To identify a crystal with a minimum direct gap of 5.56 eV (tolerance 0.10 eV) among 15 crystals that contain nitrogen, PBE0@PBE calculations were run in GPAW for one candidate at a time. Before the properties were calculated, each structure had been relaxed at the r2SCAN level. Known values of the mean atomic mass for all candidates were as follows.

```
candidate	structure	mean atomic mass (u)
ZnSiN2	Pna2_1	30.37
Mg2SiSnN4	C2	31.43
Si5PbN8	R-3m	32.83
NaNO3	R-3c	17.00
RbNbN2	R-3m	51.60
P3N5	Imm2	20.37
NaNO2	Imm2	17.25
HfSi5N8	R-3m	30.78
SrCa3Zn2N4	Amm2	39.46
YGa2InN4	I-4	49.90
Cd4Si3GeN8	P1	44.91
Ca4HfN4	P-1	43.87
CaSnN2	R-3m	46.70
In3BN4	Pm	51.41
Ga3In2B3N8	Pm	36.46
```

Earlier results for crystals that contain nitrogen had shown a tendency for those with a higher mean atomic mass to have a smaller minimum direct gap, and the search made use of this. The search began with NaNO3, which gave 6.32 eV. The result was too high, so a crystal with a higher mean atomic mass was chosen next: P3N5, with a mean atomic mass of 20.37 u. It gave 5.59 eV. The crystal P3N5 met the target with 5.59 eV, after two runs.